The aim is to find the biaxial strain in the (001) plane that brings the volume per atom of Ti3Bi4O12 (C2/m) to 13.72 Å³, with a tolerance of 0.02 Å³. Runs were done with PBE in VASP 6.6.1. The available settings are limited to -0.8, 0, +0.8 and +1.6 %.

The first run, at -0.8 %, gives 13.31 Å³. The value so far is too low. Since stretching a crystal usually gives it more volume, the next run uses +0.8 %, which gives 13.58 Å³.

A linear estimate from the last two runs puts the target at about +1.63 %. The closest setting available, +1.6 %, was used and gives 13.72 Å³. With this, the tolerance is satisfied and the search was stopped.